## Matching a wanted surface energy within films with (111) faces

The question is which of 8 films with (111) faces has a surface energy of 1.1 J/m², within 0.1 J/m². I calculated the surface energy one candidate at a time with CHGNet 0.3.0 in the chgnet package.

Here is the mean nearest-neighbour distance for each candidate, taken from earlier calculations:

```
candidate	crystal structure	film	mean nearest-neighbour distance (Å)
FeNi3(111)	Cu3Au type	6.0 Å	2.478
YSn3(111)	Cu3Au type	10.7 Å	3.194
W(111)	bcc	12.9 Å	2.673
Ni(111)	fcc	12.0 Å	2.466
Au(111)	fcc	9.6 Å	2.879
Cu2O(111)	Pn-3m	9.9 Å	1.841
MgAg3(111)	Cu3Au type	4.8 Å	2.865
Fe3Ni(111)	Cu3Au type	8.3 Å	2.513
```

I chose the next candidate using a trend from earlier results: for films with (111) faces, a larger mean nearest-neighbour distance mostly means a lower surface energy.

The first candidate is MgAg3(111), and its surface energy comes out as 0.4 J/m².

To bring the value up, Fe3Ni(111) is chosen for its smaller mean nearest-neighbour distance (2.513 Å). Result: 1.1 J/m².

That matches 1.1 J/m², so this is the crystal I was after, found in two runs.